Search over biaxial strain in its plane for a target mean nearest-neighbour distance in WMoTe4 (single layer)

This search aimed to find the biaxial strain in its plane that brings the mean nearest-neighbour distance of WMoTe4 (single layer) to 2.7308 Å, within 0.0008 Å. All runs used r2SCAN in the unnamed code. The possible settings were 0, +0.8, +1.6 and +2.4 %, and runs were restricted to these.

Starting at 0 %, we obtained 2.7259 Å. Because stretching a crystal usually moves its atoms apart and the last result was too low, the next setting followed directly: +1.6 %. Its run gave 2.7368 Å.

Drawing a straight line through the last two results put the target near +0.72 %. The closest setting we could use was +0.8 %. It gave 2.7312 Å. That result met the target of 2.7308 Å, and no further runs were made.